Target: a density of 1.97 g/cm³, with a tolerance of 0.10 g/cm³. Candidates: 11 crystals that contain chlorine. Each is calculated in turn with PET-OMat-S in UPET. The mean atomic masses of all candidates are available beforehand and listed here:

| candidate | structure | mean atomic mass (u) |
|---|---|---|
| CsYBr2Cl2 | R3m | 75.42 |
| Cu2BrCl | P3m1 | 60.61 |
| Cs2CdPbBr2Cl4 | P4/mmm | 88.70 |
| KLaCl4 | R-3m | 53.30 |
| Cu5AuCl6 | R3 | 60.62 |
| KNa2Cl3 | Immm | 31.90 |
| RbFeCl3 | P6_3/mmc | 49.53 |
| KHfAsCl2 | P-6m2 | 72.68 |
| K3ScCl6 | Fm-3m | 37.50 |
| Cs2AgSbCl6 | Fm-3m | 70.81 |
| Rb2ClF | Pma2 | 56.35 |

Among crystals that contain chlorine, a higher mean atomic mass has mostly gone with a higher density in earlier results, and this guides which candidate we try.

We start with KLaCl4. Its density comes out as 2.86 g/cm³. The value is above the target. A lower mean atomic mass is therefore sought, and KNa2Cl3 (31.90 u) is calculated next, giving 2.01 g/cm³. The search is complete: KNa2Cl3 gives 2.01 g/cm³, found in two runs.